# Finding the biaxial strain in the (001) plane at which BaTiO3 (cubic perovskite) reaches a target minimum direct gap

We sought the biaxial strain in the (001) plane at which the minimum direct gap of BaTiO3 (cubic perovskite) reaches 3.35 eV, within 0.01 eV, using B3LYP calculations in VASP. For the geometries, we relied on an earlier relaxation with PBE. Within this study, runs can be made at -2, -1, 0, +1 and +2 % and at no other setting.

We started at +1 %, which gives 3.39 eV. Being too high, the result alone does not indicate the way to go, so we tried +2 % next and obtained 3.35 eV. After two runs, the setting +2 % gives 3.35 eV, which meets the target of 3.35 eV.